At what share of Se replaced by S does the lattice parameter c of Zn4HgTe2Se3 (R3m) reach 51.671 Å, to within 0.050 Å? We answer this with calculations using PET-OMAD-S in UPET. Calculations can only be run at the following settings: 0, 33.3, 66.7, 83.3 and 100 %.

The first calculation is made at 100 % and gives 50.681 Å. At the extreme setting the value is too low. With no setting further out to try, the search has to continue on the opposite side, and 66.7 % is the next candidate. Its result is 51.046 Å. A straight line through the last two runs reaches the target at about 10 %. The nearest available setting is 0 %, which gives 51.693 Å. With 51.693 Å at 0 %, the target is met, after three runs in all.

For reference, all of the runs are collected in the following table in the order they were made.

```json
[
  {"share replaced (%)": 100, "c (Å)": 50.681},
  {"share replaced (%)": 66.7, "c (Å)": 51.046},
  {"share replaced (%)": 0, "c (Å)": 51.693}
]
```